The band gap of GeTe (single layer) as we varied the share of Te replaced by S

The question was at which share of Te replaced by S the band gap of GeTe (single layer) would reach 2.2 eV, within 0.1 eV, and we answered it with PBE0@PBE calculations in GPAW 26.7.0. The geometries came from an earlier relaxation with PBE. Only the settings 0, 16.7, 50 and 100 % are admissible for the calculations.

At 16.7 %, the starting point, the calculation gave 2.0 eV.
The value was below the target, but a single point did not show the direction, so we tried 50 % next and got 2.2 eV.
That landed within the tolerance, which ended the search.